Among 12 films that contain cadmium, the one with a minimum direct gap of 1.0 eV, within 0.1 eV, was sought. The minimum direct gap was calculated for one candidate at a time with PBE in SIESTA.

Values of the mean nearest-neighbour distance, obtained in earlier calculations, are available for all candidates and are listed below.

```
candidate        crystal structure   film  mean nearest-neighbour distance (Å)
CdS(10-10)                wurtzite  7.2 Å                                 2.50
ZnCdSeS(11-20)                P3m1  6.2 Å                                 2.41
Cd4HgS5(100)                 I-4m2  6.3 Å                                 2.53
CdPbSeS(10-10)              P6_3mc  3.6 Å                                 2.66
Cd2SeS(11-20)                 R-3m  7.9 Å                                 2.60
Mg2CdO3(110)                I4/mmm  4.4 Å                                 2.14
CdF2(111)                 fluorite  9.5 Å                                 2.38
Cd2PCl(11-20)                 P3m1  8.6 Å                                 2.53
Zn4CdTe5(100)                I-4m2  6.6 Å                                 2.68
CdZnS2(11-20)                  R3m  5.9 Å                                 2.38
ScInCdO4(11-20)                R3m  3.5 Å                                 2.07
BaCd2As2(10-11)              P-3m1  3.5 Å                                 2.83
```

Earlier results for films that contain cadmium show that those with a larger mean nearest-neighbour distance mostly have a smaller minimum direct gap. This relation was used to guide the choice of candidates. The calculation for CdPbSeS(10-10), taken first, gave 1.6 eV. The target having been exceeded, BaCd2As2(10-11) was chosen for its larger mean nearest-neighbour distance of 2.83 Å. Its calculation gave 1.0 eV. This crystal is thus the one that was looked for, and no further candidates were calculated.